The aim was to find the biaxial strain in its plane that brings the film height of WTe2 (single layer) to 3.571 Å, within a tolerance of 0.004 Å, on the basis of PBEsol calculations carried out in VASP. Runs can be carried out only at 0, +1, +2 and +3 %, with no intermediate settings.

A first calculation at 0 % gives a value of 3.626 Å.

With the first run placed at one end of the range of settings and its result too high, all remaining candidates lie on a single side. Among them, +1 % comes next, and it gives 3.598 Å.

From a straight line through the last two points, the target should lie at roughly +2.0 %. The run at +2 %, the nearest setting available, yields 3.571 Å.

Since this is within the tolerance, the search is complete after three runs.